The formation energy of 10 crystals that contain platinum is calculated one by one with r2SCAN+D3(BJ) in GPAW until one comes to -0.519 eV/atom within 0.010 eV/atom.

Earlier calculations provide the mean nearest-neighbour distance for all candidates, as shown here.

```
candidate    structure  mean nearest-neighbour distance (Å)
TaPtTe2Se2          Pm                                2.581
TiPtTe4           P2/m                                2.714
TaPtSe4          P-3m1                                2.550
TaPtS4            P2/m                                2.422
Zr2PtS6          P-31m                                2.457
Pt4Se7S             Pm                                2.474
PtTeSe            P3m1                                2.602
Pt3TeSe4S           Cm                                2.491
PtWTe4          P2_1/m                                2.688
NbPt2Te3Se3       P3m1                                2.617
```

Earlier results for crystals that contain platinum show that those with a larger mean nearest-neighbour distance mostly have a higher formation energy. This trend guides the choice of candidates, and it applies only to crystals that contain platinum.

A first calculation for PtTeSe yields -0.423 eV/atom. The result exceeds the target. Next is TaPtTe2Se2, whose mean nearest-neighbour distance is smaller at 2.581 Å, and it gives -0.481 eV/atom. By linear estimate from the last two results, the target lies near a mean nearest-neighbour distance of 2.567 Å. The closest remaining candidate, TaPtSe4 at 2.550 Å, gives -0.655 eV/atom. The search did not find the wanted crystal. Its mean nearest-neighbour distance should fall between 2.550 Å and 2.581 Å, going by the rule followed and the results from three runs. No candidate left untried lies in that interval. The closest result was for TaPtTe2Se2, with -0.481 eV/atom.